Search over biaxial strain in the (0001) plane for a target density in MgCd2S3 (P3m1)

For MgCd2S3 (P3m1), runs with PBEsol in Quantum ESPRESSO 7.5 search for the biaxial strain in the (0001) plane that brings the density to 3.920 g/cm³, within 0.008 g/cm³. Runs are possible only at 0, +1.2, +2.4 and +3.6 %.

A first calculation at 0 % returns 3.975 g/cm³.

It is known that stretching a crystal usually lowers its density. With the current value too high, that points to +2.4 %, and the run there gives 3.872 g/cm³.

A straight line through the last two runs reaches the target at about +1.3 %. The nearest available setting, +1.2 %, gives 3.923 g/cm³.

This falls within the tolerance, so the search for 3.920 g/cm³ ends with three runs.